## The in-plane stress of HfSe2 (R-3m) as a function of biaxial strain in the (0001) plane, with a search for a target value

Here I determine, with SCAN+rVV10 calculations in VASP 6.6.1, the biaxial strain in the (0001) plane at which HfSe2 (R-3m) has an in-plane stress of 1.83 GPa within 0.40 GPa. Only the settings -3, -1.5, +1.5 and +3 % can be calculated here.

At -3 %, the first result is -4.80 GPa.
So far the result is too low, and more stretching needs more tensile stress. I therefore tried +1.5 % next and got 2.06 GPa.
The run at +1.5 % gives 2.06 GPa and meets the target of 1.83 GPa, after two runs in all.
An interpolation between runs puts exactly 1.83 GPa at about +1.35 %.